### Selection of barium-doped crystals that contain oxygen by change in volume per atom

Calculations with HSE06 in the unnamed code are made, one candidate after another, to find which of 9 barium-doped crystals that contain oxygen reaches a change in volume per atom of −1.93 % within 0.30 %. Listed below is the distance to the site's neighbours of each candidate, as found in earlier calculations.

| candidate | crystal structure | defect | mean distance to neighbours (Å) |
|---|---|---|---|
| SrTiO3 | I4/mcm | Ba-doped, cell of 40 atoms | 2.324 |
| CaWO4 | I4_1/a | Ba-doped, cell of 24 atoms | 2.660 |
| ZrO2 | P4_2/nmc | Ba-doped, cell of 48 atoms | 2.569 |
| SrSiO3 | cubic perovskite | Ba-doped, cell of 40 atoms | 2.634 |
| K2Ge2Pb2O7 | P-3 | Ba-doped, cell of 39 atoms | 2.763 |
| Sr2GeO4 | Ama2 | Ba-doped, cell of 28 atoms | 2.537 |
| HfSiO4 | I4_1/amd | Ba-doped, cell of 48 atoms | 2.461 |
| MgO2 | Pa-3 | Ba-doped, cell of 48 atoms | 2.530 |
| KNbO3 | Amm2 | Ba-doped, cell of 30 atoms | 2.808 |

Among barium-doped crystals that contain oxygen, a larger distance to the site's neighbours has generally gone together with a smaller change in volume per atom in earlier results, and the search makes use of this.

1. Ba-doped SrTiO3 is calculated first and gives 6.91 %.
2. This is too high, so a crystal with a larger distance to the site's neighbours is taken next: Ba-doped K2Ge2Pb2O7, whose distance to the site's neighbours is 2.763 Å. It gives −1.88 %.

The search thus ends with this crystal, whose value matches the target of −1.93 % within the tolerance.